Among 12 crystals of three elements, we looked for one with a maximum zone-centre phonon frequency without LO shift of 589 cm⁻¹, allowing 30 cm⁻¹, and evaluated the candidates one by one with SevenNet-l3i5 in SevenNet 0.13.0. From earlier calculations, the candidates have the following values of mean nearest-neighbour distance.

```
candidate	structure	mean nearest-neighbour distance (Å)
NbVN2	Pmm2	2.121
Rh3OsB8	Amm2	1.977
Na2HCl	R-3m	2.651
MnAg2Sn	Heusler	2.901
Cu2As2O7	C2	1.754
HgGeH6	Fm-3m	1.692
HfTaW4	F-43m	2.823
ZrAlIr4	F-43m	2.755
CuAuSn2	Pnnm	2.729
Hf3VO8	C2/m	2.020
HfGeS4	I4_1/a	2.357
Sc3InN	Pm-3m	2.423
```

Among crystals of three elements, a larger mean nearest-neighbour distance has mostly gone with a lower maximum zone-centre phonon frequency without LO shift in earlier results, and this guides which candidate to try. The search began with HfTaW4, with a result of 249 cm⁻¹. As this falls short of the target, we moved to Sc3InN, a crystal with a smaller mean nearest-neighbour distance (2.423 Å), which gives 341 cm⁻¹. Since the result is too low, we chose NbVN2, whose mean nearest-neighbour distance is smaller at 2.121 Å, and obtained 605 cm⁻¹. This is within the tolerance, so the crystal sought has been found after three runs.